I need the biaxial strain in the (0001) plane at which TaNb6N7 (P-6m2) has a density of 9.002 g/cm³, with a tolerance of 0.040 g/cm³. To find it I ran PBE calculations in VASP at several settings. My runs are limited to -2.4, -1.2, 0, +1.2 and +2.4 %.

At 0 % the result is 9.072 g/cm³.
The value so far is too high. Since stretching a crystal usually lowers its density, I moved to +1.2 %, which gave 8.893 g/cm³.
Conclusion: no available setting gives 9.002 g/cm³ within tolerance. The results for 0 % and +1.2 %, which sit next to each other, fall on either side of it. 0 % comes closest with 9.072 g/cm³. Interpolating linearly between the two, I expect the target at about +0.5 %.